Among 14 films that contain molybdenum, a crystal with a surface energy of 2.28 J/m² within 0.06 J/m² is sought. The surface energy is calculated for one candidate at a time, with PBE in Quantum ESPRESSO 7.5.

Values of mean nearest-neighbour distance from earlier calculations are available for all candidates. They are given below.

| candidate | crystal structure | film | mean nearest-neighbour distance (Å) |
|---|---|---|---|
| Ta2WMo2(100) | C2/m | 6.5 Å | 2.645 |
| TiMo(010) | Cmmm | 7.0 Å | 2.677 |
| W2MoSi5Ge(010) | Cm | 6.9 Å | 2.551 |
| TiCu2Mo(100) | Pmn2_1 | 8.8 Å | 2.506 |
| Ti3MoN2(010) | Imm2 | 6.3 Å | 2.015 |
| NbMo(100) | Cmmm | 4.8 Å | 2.671 |
| Nb2MoCN2(11-20) | P-6m2 | 5.9 Å | 2.096 |
| MoN(11-20) | P6_3/mmc | 4.3 Å | 2.070 |
| WMo(100) | Cmmm | 6.4 Å | 2.608 |
| TaWMo(010) | Fmm2 | 6.9 Å | 2.735 |
| CoMo2S4(100) | C2/m | 16.9 Å | 2.299 |
| RuMo(11-20) | WC type | 6.9 Å | 2.605 |
| NbW2Mo(010) | Imm2 | 4.5 Å | 2.644 |
| MoP2(100) | C2/m | 11.1 Å | 2.414 |

Earlier results for films that contain molybdenum show that those with a larger mean nearest-neighbour distance mostly have a higher surface energy. For films that contain molybdenum, this is used to guide the choice.

The first candidate is Nb2MoCN2(11-20), with a calculated surface energy of 2.58 J/m². As the last value lies above the target, Ti3MoN2(010), with a smaller mean nearest-neighbour distance of 2.015 Å, follows. It yields 1.88 J/m². By linear estimate, the target corresponds to a mean nearest-neighbour distance of about 2.061 Å. The next candidate is therefore MoN(11-20), whose mean nearest-neighbour distance is 2.070 Å. It gives 2.29 J/m². This result is close enough to 2.28 J/m², and the crystal is taken as the one sought. In total, three runs were made.